The aim of this part is to find the share of Ba replaced by Pb at which the mean nearest-neighbour distance of BaZnO2 (P3_121) reaches 2.0816 Å, to within 0.0020 Å, using PBEsol calculations in SIESTA. Only the settings 0, 33.3, 66.7 and 100 % were available for the runs.

I started with a run at 33.3 %, which gives 2.0890 Å. This value is higher than the target, and to find out which way to go a second run was made at 100 %, which gives 2.0680 Å. According to a straight line through the last two points, the target lies at about 57 %. The nearest setting that can be used is 66.7 %, which gives 2.0803 Å. This meets the target of 2.0816 Å within the tolerance, which brought the search to an end.